I searched 10 hafnium-doped crystals for a substitution energy of -0.12 eV, allowing 0.03 eV. The calculations were made with PET-MAD-S 1.6 in UPET, one candidate after another.

Earlier calculations provide the distance to the site's neighbours for all of the candidates, which I list here.

| candidate | crystal structure | defect | mean distance to neighbours (Å) |
|---|---|---|---|
| NbC | rock salt | Hf-doped, cell of 32 atoms | 2.27 |
| Ti | Cmmm | Hf-doped, +3% biaxial strain in the (10-10) plane, cell of 36 atoms | 3.05 |
| Ti3Pt | Pm-3n | Hf-doped, cell of 32 atoms | 2.96 |
| ScAl | CsCl type | Hf-doped, cell of 32 atoms | 2.90 |
| TiTa4Mo5 | P4/mmm | Hf-doped, cell of 40 atoms | 2.82 |
| WSiGe | I4mm | Hf-doped, cell of 27 atoms | 2.71 |
| La2Bi | I4/mmm | Hf-doped, cell of 30 atoms | 3.21 |
| Ba2ZrTaO6 | Fm-3m | Hf-doped, cell of 40 atoms | 2.10 |
| ZrTaN2 | P-6m2 | Hf-doped, cell of 36 atoms | 2.26 |
| YRh3B | Pm-3m | Hf-doped, cell of 35 atoms | 2.87 |

The search was guided by a trend seen in earlier results for hafnium-doped crystals, namely that a larger distance to the site's neighbours mostly comes with a higher substitution energy.

1. The first calculation, for Hf-doped La2Bi, gave 2.49 eV.
2. That is too high, so I took a crystal with a smaller distance to the site's neighbours next: Hf-doped Ba2ZrTaO6, with a distance to the site's neighbours of 2.10 Å. It gave -0.25 eV.
3. The last two results, taken on a straight line, point to a distance to the site's neighbours of about 2.15 Å. With 2.26 Å, Hf-doped ZrTaN2 comes nearest of the remaining candidates, and its result was 0.08 eV.

I regret that the search ended without finding a crystal that meets the requirement. By the rule that guided it and by the results obtained, the distance to the site's neighbours of the wanted crystal should fall between 2.10 Å and 2.26 Å. No untried candidate lies in that interval. Of all the crystals computed, Hf-doped Ba2ZrTaO6 came closest, with -0.25 eV.